Setting the volume per atom of NiRuGe2 (P2_1) through the biaxial strain in the (010) plane

For NiRuGe2 (P2_1), the biaxial strain in the (010) plane is sought at which the volume per atom comes to 13.612 Å³ within 0.010 Å³. The runs use PET-OMat-S in UPET 0.3.1. Calculations are available only at the following settings: -2.4, -1.6, -0.8 and 0 %.

At -0.8 %, the first run yields 13.682 Å³.

The result is too high, and because stretching a crystal usually gives it more volume, the next setting is -1.6 %. It yields 13.618 Å³.

The value falls inside the tolerance around the target, 13.612 Å³, and the search ends.